Goal: find, among 11 crystals of space group Pm-3m, a crystal whose transverse speed of sound is 3.9 km/s give or take 0.2 km/s. Method: PET-OMAD-S, code: UPET, one crystal per run. Earlier calculations give the mean nearest-neighbour distance for each candidate, as listed below.

<table>
<tr><th>candidate</th><th>mean nearest-neighbour distance (Å)</th></tr>
<tr><td>Y4Sb3P</td><td>3.0004</td></tr>
<tr><td>SrB6</td><td>1.8901</td></tr>
<tr><td>Cu3AgBr4</td><td>2.6974</td></tr>
<tr><td>YTi3N4</td><td>2.1937</td></tr>
<tr><td>SrCa3Te4</td><td>3.1891</td></tr>
<tr><td>Zr3TiN4</td><td>2.2409</td></tr>
<tr><td>Si4Ge3Sn</td><td>2.6457</td></tr>
<tr><td>Mg8Ge3Sn</td><td>2.7844</td></tr>
<tr><td>RbLi3I4</td><td>3.2389</td></tr>
<tr><td>Co3NiSi8</td><td>2.3000</td></tr>
<tr><td>NiPt3Si8</td><td>2.3936</td></tr>
</table>

Earlier results tell us that for crystals of space group Pm-3m, the transverse speed of sound is mostly lower when the mean nearest-neighbour distance is larger. That guides the choice here. The first candidate is Mg8Ge3Sn. Its transverse speed of sound comes out as 3.1 km/s. The result is below the target. We move to a smaller mean nearest-neighbour distance and pick Si4Ge3Sn (2.6457 Å), which gives 2.6 km/s. With Si4Ge3Sn we went further from the target instead of closer. The mean nearest-neighbour distance clearly does not decide everything, but we continue. To bring the value up we choose a smaller mean nearest-neighbour distance: Co3NiSi8 has 2.3000 Å and gives 4.0 km/s. That is close enough to 3.9 km/s, and this crystal is the one we were after.